The volume per atom of NaMnSb (P4/nmm) should reach 23.23 Å³, within 0.02 Å³. The strain along [110] under uniaxial stress needed for this is found from PBEsol calculations in Quantum ESPRESSO 7.5. Calculations are available only at the following settings: -2, -1, 0, +1 and +2 %.

At 0 %, the first run yields 22.99 Å³. It is known that stretching a crystal usually gives it more volume. As the value is too low, the search moves to +1 % and obtains 23.09 Å³.

A linear estimate from the last two runs points to about +2.4 %. The closest setting available is +2 %, which gives 23.22 Å³. This is within the tolerance, which ends the search after three runs.